The aim is to set the share of Ga replaced by Al so that HfZn3Ga3 (R-3m) reaches a lattice parameter a of 5.515 Å, to within 0.004 Å. Calculations with PBEsol in the unnamed code are used for this. Runs are only possible at 0, 33.3, 66.7 and 100 %.

At 33.3 %, the starting point, the value is 5.508 Å. This falls short of the target. One result alone does not show the direction, so the next run is at 0 %. It returns 5.481 Å.

That step went the wrong way. We turn back and try 66.7 %, on the other side. It gives 5.517 Å. That is close enough to 5.515 Å. The search stops after three runs. To hit 5.515 Å exactly, one would need about 59.3 %, by interpolation between the runs.

For reference, the runs are set out below in the order in which they were done.

```
share replaced (%),a (Å)
33.3,5.508
0,5.481
66.7,5.517
```